### Finding the pressure at which MnNi (Amm2) has the desired density

Calculations with SevenNet-l3i5, run in SevenNet, are used to find the pressure that gives MnNi (Amm2) a density of 8.922 g/cm³ within 0.030 g/cm³. Only the settings 0, 5, 10 and 15 GPa are available for runs.

At 0 GPa, the first calculation yields 8.709 g/cm³. The value obtained is too low. Physically, pressure raises the density. The search accordingly proceeds to 10 GPa, with a result of 9.081 g/cm³. The last two runs, joined by a straight line, point to about 5.7 GPa. At 5 GPa, the nearest setting available, the result is 8.924 g/cm³. Since this is within the tolerance, the search is closed, having taken three runs in total.